Using G0W0@PBEsol in VASP, the biaxial strain in the (0001) plane is varied until the band gap of BN (P6_3/mmc) lies within 0.03 eV of 5.41 eV. The crystal structures had been relaxed with rev-vdW-DF2 before these calculations. The available settings were limited to -3, -1.5, 0, +1.5 and +3 %.

At +3 %, the first run yields 4.76 eV. With the first setting already at the limit of the range and its result too low, every remaining candidate lies on one side. Next in line is 0 %, with a result of 5.09 eV. Drawing a straight line through the last two results puts the target at about -2.9 %. Of the available settings, -3 % is nearest, and it gives 5.40 eV. With this value inside the tolerance, the search stops after three runs.